A search over the strain along [010] under uniaxial stress for a target transverse strain of Mg3Zn3Al4N8 (C2)

For Mg3Zn3Al4N8 (C2), the transverse strain depends on the strain along [010] under uniaxial stress. The aim is a transverse strain of -0.576 %, within 0.100 %. We calculate it with r2SCAN in VASP. Runs are possible at -3, -1.5, +1.5 and +3 %, and at no other setting.

A first calculation at -1.5 % yields 0.649 %.

So far the result is too high. It is known that a crystal that is stretched in one direction usually shrinks across it. The search therefore moves to +1.5 %. The value there is -0.626 %. That value falls within the tolerance, and the search stops here.